A value of the biaxial strain in the (001) plane is looked for at which the effective hole mass of ZnBe2F6 (C222) lies within 0.01 mₑ of 3.90 mₑ. The calculations are done in Quantum ESPRESSO with PBEsol. It should be kept in mind that runs are possible at 0, +0.8, +1.6 and +2.4 % and at no other settings.

First, the calculation is run at 0 %, giving 3.66 mₑ. The first run was made at an end of the range, and the value obtained was too low. Only the settings on one side therefore remain, so +1.6 % is tried next. It gives 3.80 mₑ. By a linear estimate through the last two points, about +2.74 % would be needed. The run is therefore made at +2.4 %, the nearest available setting, and gives 3.90 mₑ. This is within the tolerance, so the search is complete.

For reference, every run made so far is given below, in order.

```
strain (%)  hole mass (mₑ)
0                     3.66
1.6                   3.80
2.4                   3.90
```